The aim here is to find the biaxial strain in the (0001) plane at which the in-plane stress of Mg (hcp) reaches -2.8 GPa, within 0.2 GPa. The calculations use MEAM in LAMMPS 22 Jul 2025. Calculations were possible only at -3, -1.5, +1.5 and +3 %.

We start at -1.5 %, which gives -1.3 GPa. The value so far is too high. Since more stretching needs more tensile stress, the next setting should lie on the side that corrects this, so we try -3 %, which gives -2.7 GPa. Since the result now agrees with the target within the tolerance, no further runs are needed.